The aim is to find the strain along [0001] under uniaxial stress at which Ga3InO6 (R3) has a band gap of 2.15 eV, to within 0.01 eV. I use LDA in GPAW 26.7.0. Before these calculations, all structures were relaxed with PBEsol. Available settings: -1.5, -0.75, 0, +0.75 and +1.5 %. Calculations at other settings are not possible.

At -1.5 %, the result is 2.17 eV. My first run used the setting at one end of the range, and its result came out too high. That leaves only settings on one side, so I ran 0 % next, which gives 2.13 eV. Fitting a straight line to the last two runs, I expect the target near -0.75 %. The run at -0.75 %, the nearest option, gives 2.15 eV. The value is close enough to 2.15 eV, so I end the search after three runs.